**Picking one of the crystals that contain barium by its formation energy**

I was looking for one among 11 crystals that contain barium with a formation energy of -0.7407 eV/atom, to within 0.1000 eV/atom. Each candidate was calculated in turn in the unnamed plane-wave code using HSE06.

The mean atomic mass of each candidate was already known and is listed below.

| candidate | mean atomic mass (u) |
|---|---|
| Ba3Co (Cmmm) | 117.7 |
| BaW2Se6 (C2/m) | 108.8 |
| Ba2Al3InO8 (P3) | 42.7 |
| BaAsF (Cmcm) | 77.1 |
| BaSrO2 (P-3m1) | 64.2 |
| BaW2O6 (C2/m) | 66.8 |
| BaW2S6 (C2/m) | 77.5 |
| BaNiIr2 (R3m) | 145.1 |
| Ba2Al3FeO8 (P3) | 38.5 |
| Ba2SrCaAg4Bi4 (C2/m) | 139.1 |
| CsBaBr3 (Pnma) | 102.0 |

Among crystals that contain barium, earlier results showed mean atomic mass and formation energy mostly rising together: a higher mean atomic mass usually meant a higher formation energy. This guided the choice.

1. First I calculated BaW2S6. Its formation energy was -0.9008 eV/atom.
2. Since the value was too low, I went for CsBaBr3, with a higher mean atomic mass of 102.0 u. It came out at -2.2950 eV/atom.
3. The step to CsBaBr3 led away from the target, against expectation, so the mean atomic mass did not tell the whole story. The search continued. Since the value was too low, I went for Ba2SrCaAg4Bi4, with a higher mean atomic mass of 139.1 u. It came out at -0.7389 eV/atom.

With this crystal inside the tolerance, the search was complete after three runs.